For Si3N4 (Fd-3m), the biaxial strain in the (001) plane that brings the strain normal to the plane to −0.386 % within 0.070 % was sought through calculations with PBE in VASP. Calculations can be performed only at the following settings: -1, -0.5, +0.5 and +1 %.

The first run, at +1 %, gave −0.707 %. The result up to this point was too low. This, together with the fact that a crystal that is stretched in a plane usually gets thinner across it, led to +0.5 % being calculated next, and −0.355 % was obtained.

The target of −0.386 % was thus met within the tolerance, and no further runs were made. Interpolation between the runs places exactly −0.386 % at about +0.544 %.